### Finding a suitable elastic constant C12 among crystals with the cubic perovskite structure

The aim is to find, among 12 crystals with the cubic perovskite structure, a crystal with an elastic constant C12 of 33 GPa, allowing 2 GPa. Calculations with PET-OMat-S in UPET are done for one candidate after another.

As a starting point, the following table gives the formation energy of each candidate, taken from earlier calculations.

```
candidate  formation energy (eV/atom)
CsSnBr3                         -1.37
SrCuH3                          -0.32
RbSnBr3                         -1.31
CsCuCl3                         -1.26
CsPbCl3                         -1.70
NdFeS3                          -0.91
CsBaI3                          -1.77
CsCaCl3                         -2.46
RbPbBr3                         -1.38
YMnS3                           -0.93
CsPbI3                          -1.14
FeBiTe3                          0.28
```

Among crystals with the cubic perovskite structure, a higher formation energy has mostly gone together with a higher elastic constant C12 in earlier results, and the search makes use of this. We begin with NdFeS3, for which the calculation gives 67 GPa. This is too high, so a crystal with a lower formation energy is chosen next: CsPbCl3, with a formation energy of -1.70 eV/atom. It gives 8 GPa. A linear estimate from the last two results suggests a formation energy near -1.37 eV/atom. The closest remaining candidate is CsSnBr3, with -1.37 eV/atom, which yields 7 GPa. For CsSnBr3, the value moved the wrong way despite its formation energy, which shows that other factors play a part. The search goes on. Since the value is too low, we move to a crystal with a higher formation energy, namely YMnS3 at -0.93 eV/atom. Its result is 33 GPa. The search thus ends with this crystal, which matches the target of 33 GPa within the tolerance. In total it took four runs.